At which share of S replaced by Se does the lattice parameter a of Na2S3 (Cmc2_1) reach 7.3787 Å, within 0.0200 Å? r2SCAN+rVV10 calculations in VASP answer this. No setting other than 0, 16.7, 66.7, 83.3 and 100 % can be run.

We start at 16.7 % and obtain 6.9665 Å.

The value falls short of the target. To find the direction, a second run is made at 0 %. It gives 6.8881 Å.

That moved away from the target. We switch to the other side, 83.3 %, and get 7.2764 Å.

The value moved toward the target without reaching it. Going further, to 100 %, gives 7.3764 Å.

The result is close enough to 7.3787 Å, and the search ends here.